## Searching crystals of three elements for a given minimum direct gap

Which of 11 crystals of three elements has a minimum direct gap of 2.23 eV, within 0.09 eV? Candidates are calculated one by one with PBE0 in PySCF. All crystals were relaxed with PBEsol first. For all candidates, the mean atomic mass is available beforehand:

```
candidate	structure	mean atomic mass (u)
CdZnS2	P3m1	60
ScAlN2	P4/mmm	25
GaInP2	P-4m2	62
GaInAs2	P-4m2	84
Al4Sb3As	P-4m2	69
Ca3SnO	Pm-3m	51
YGaN2	P3m1	47
SnPb3S4	P4/mmm	109
GaInN2	P-4m2	53
K2AgCl3	P-3m1	49
TaGaC2	P6_3mc	69
```

Earlier results for crystals of three elements show that a higher mean atomic mass mostly goes with a smaller minimum direct gap. This guides the choice. To begin, CdZnS2 was calculated. It gives 3.02 eV. Too high. A crystal with a higher mean atomic mass comes next: Al4Sb3As, at 69 u. It gives 2.19 eV. This is the crystal that was looked for.